### Searching crystals of three elements for a target Fermi velocity

Which of 10 crystals of three elements has a Fermi velocity of 4.934 ×10⁵ m/s, within 0.200 ×10⁵ m/s? The Fermi velocity is determined for one candidate at a time with VASP using PBE+SOC. Structural relaxation preceded the calculations and was performed with PBEsol. Each candidate's mean atomic mass, known from the outset, is collected in the table that follows.

```
candidate     structure  mean atomic mass (u)
InCuAu     half-Heusler                   125
InAuPd     half-Heusler                   139
Ti2AuPd            Pmm2                   100
GeSn2C             Pmm2                    81
ZrMoN2            P-3m1                    54
WSiGe              I4mm                    95
GeSn2C              R3m                    81
GePb2C              R3m                   125
SrPtSb            P-6m2                   135
BSbN2              P3m1                    40
```

Earlier results for crystals of three elements point to a common trend: where the mean atomic mass is higher, the Fermi velocity is mostly higher as well. This relation guided the choice of candidates.

1. The search starts with GeSn2C (R3m), for which the calculation gives 4.071 ×10⁵ m/s.
2. The value lies below the target, which points to a candidate whose mean atomic mass is higher. For WSiGe, with 95 u, the result is 4.762 ×10⁵ m/s.

As this result meets the target within the tolerance, this crystal is the one being looked for, and the search was complete after two runs.